To see at which pressure PbTiO3 (cubic perovskite) attains a band gap of 2.656 eV, within 0.004 eV, we run a sequence of calculations with HSE06 in VASP 6.6.1. For the structures themselves we relied on a previous relaxation with PBEsol. We should keep in mind that runs can only be made at the following settings: 0, 2.5, 5 and 10 GPa.

A first run at 0 GPa yields 2.695 eV.
With the first run at one end of the range and its value too high, there is only one direction left to search. 5 GPa comes next and yields 2.653 eV.
With this the target of 2.656 eV is reached within the tolerance, and the search ends after two runs.
Interpolated between the runs, the exact value of 2.656 eV would lie near 4.64 GPa.